### Search among crystals of space group Pm for a specified value of the band gap

Which of 13 crystals of space group Pm has a band gap of 1.022 eV, to within 0.050 eV, is determined by calculating one candidate after another with LDA in Quantum ESPRESSO. All calculations were performed on structures previously relaxed with r2SCAN. The mean atomic mass of each candidate is already known and is listed in the following table.

\begin{tabular}{lr}
\hline
candidate & mean atomic mass (u) \\
\hline
PdPt3Si2Ge2 & 111.6 \\
HfTi3Si2Ge2 & 65.4 \\
AlGa4In3Sb8 & 101.5 \\
AlGa2BN4 & 29.2 \\
AlGa4In3P8 & 56.1 \\
Si3SnPbC3 & 55.8 \\
Ge2SnN4 & 45.7 \\
Zn2Cd2Se3S & 78.1 \\
AlGa4In3N8 & 47.6 \\
HfWO5 & 63.2 \\
AlGa4In3As8 & 78.1 \\
AlIn2BN4 & 40.4 \\
SiGe2Sn3N8 & 45.8 \\
\hline
\end{tabular}

In earlier results for crystals of space group Pm, the mean atomic mass and the band gap mostly change in opposite directions. This relation, limited to crystals of space group Pm, served as a guide in the search.

A first calculation is performed for AlGa4In3P8 and yields a band gap of 0.665 eV. As the value falls short of the target, a candidate with a lower mean atomic mass is chosen, namely Ge2SnN4 (45.7 u), which yields 1.130 eV. A straight line through the last two results places the target at a mean atomic mass of about 48.1 u. Of the remaining candidates, AlGa4In3N8 (47.6 u) comes closest and gives 0.769 eV. A crystal with a lower mean atomic mass is required because the result lies below the target. SiGe2Sn3N8, with a mean atomic mass of 45.8 u, is calculated next and gives 1.028 eV. This crystal is thus the one sought, and no further candidates were calculated. In total, four runs were made.